The target is a volume per atom of 22.5 Å³ for Mg2TeS (P-6m2), with a tolerance of 0.1 Å³. We vary the share of S replaced by Se and compute each setting with PET-OMAD-S in UPET. We restrict the calculations to the settings 0, 33.3, 66.7 and 100 %, since the setup admits no others.

We begin with a run at 0 %. It gives 21.6 Å³. With the first setting at the edge of the range and its value too low, the search has only one direction to go. It proceeds to 66.7 %, which gives 22.5 Å³. The value falls within the tolerance. We stop the search.